Which of 9 crystals of space group P4/mmm has a Fermi velocity of 10.42 ×10⁵ m/s, within 0.40 ×10⁵ m/s? Calculations with PBE+D3(BJ) in CP2K answer this, one candidate at a time.

The table below lists the mean atomic mass, already known, for each of the candidates.

```
candidate  mean atomic mass (u)
GaSb                       95.7
AlAuO2                     64.0
AgAu                      152.4
InAu                      155.9
Li2InSb                    62.6
CdSnS2                     73.8
CuGePF                     46.5
Al2AsN                     35.7
CaTe3                     105.7
```

In earlier results for crystals of space group P4/mmm, the mean atomic mass and the Fermi velocity have mostly risen together, so that a higher mean atomic mass points to a higher Fermi velocity. This serves as a guide for the search.

The first candidate is CaTe3, whose Fermi velocity comes out as 15.46 ×10⁵ m/s.

To bring the result down, a crystal with a lower mean atomic mass is chosen, namely Li2InSb at 62.6 u, and it yields 10.49 ×10⁵ m/s.

This is the crystal that was sought, and the search ends here.